Which of 10 crystals that contain rhenium has a density of states near the Fermi level of 0.919 states/eV per atom, within 0.020 states/eV per atom? To answer this, the density of states near the Fermi level is computed with PBE, using FLEUR MaX-R8.1, for one candidate at a time. Each candidate's mean atomic mass is known beforehand and appears in the following table.

| candidate | structure | mean atomic mass (u) |
|---|---|---|
| TiRe2Mo | Heusler | 129.1 |
| Sr2MgReO6 | Fm-3m | 48.2 |
| RhRe | P4/mmm | 144.6 |
| ZnNi2Re | Pmmm | 92.2 |
| TaReSi4 | C2/m | 79.9 |
| ReMo | Cmmm | 141.1 |
| TaReMo2P4 | Pmm2 | 85.4 |
| Ni4ReMo | C2/m | 86.2 |
| ReWP4 | Cm | 82.3 |
| ReMo | R-3m | 141.1 |

The choice is guided by earlier results for crystals that contain rhenium, in which a higher mean atomic mass was mostly accompanied by a higher density of states near the Fermi level.

1. Starting with TiRe2Mo, the search obtains a density of states near the Fermi level of 0.397 states/eV per atom.
2. Since the result is below the target, a crystal with a higher mean atomic mass is chosen next. This is RhRe, whose mean atomic mass is 144.6 u, and its result is 0.949 states/eV per atom.
3. Because the last result is too high, the search moves to a crystal with a lower mean atomic mass, namely ReMo (Cmmm) (141.1 u). The result is 0.923 states/eV per atom.

Since this result is within the tolerance of the target value, the search among the candidates is complete.